**What thickness of a film with (111) faces gives CdF2 (fluorite) the electron affinity we want?**

The aim is to find the thickness of a film with (111) faces that gives CdF2 (fluorite) an electron affinity of 4.85 eV, within 0.01 eV. This is worked out with a series of calculations using HSE06@PBE in GPAW. The structures themselves were not relaxed in these calculations. That step had been done earlier with PBE. The possible settings are 6.3, 9.5, 12.7 and 15.8 Å. Runs at other values are not an option.

At 6.3 Å, the first calculation comes out at 4.77 eV. The opening run sat at one end of the range of settings, and its value was too low. With only one direction left to explore, we move to 12.7 Å, which produces 4.90 eV. The target lies between the results at 6.3 Å and 12.7 Å, so the next run is at 9.5 Å, in between. It gives 4.85 eV. With this result inside the tolerance, the search is complete after three runs.